A series of PBE+D3(BJ) calculations with CP2K was used to identify the share of S replaced by Te at which the mean nearest-neighbour distance of Cu2SeS (P3m1) comes to 2.2972 Å, within 0.0070 Å. Calculations are available only at the following settings: 0, 33.3, 66.7 and 100 %.

The first run, at 33.3 %, gives 2.3544 Å. The result is too high. Because one run does not reveal the trend, a further calculation at 100 % was carried out, giving 2.4349 Å. The last step went in the wrong direction, so the next run was made on the other side, at 0 %. It gives 2.2990 Å. This agrees with the target of 2.2972 Å within the tolerance, and the search ends after three runs.